Task: find the pressure at which the minimum optical phonon frequency of ScInCdO4 (R3m) reaches 53.9 cm⁻¹ within 0.5 cm⁻¹, using PBEsol calculations in VASP. Runs can be made at 0, 2.5, 5, 7.5 and 10 GPa only.

The run at 0 GPa comes out at 56.3 cm⁻¹. Since the first run, at an end setting, already gave a value that is too high, only one side is left. Next: 5 GPa, giving 51.7 cm⁻¹.

A linear estimate puts the target at about 2.6 GPa, so 2.5 GPa is next and gives 54.0 cm⁻¹. The target of 53.9 cm⁻¹ is met within the tolerance, and the search stops here.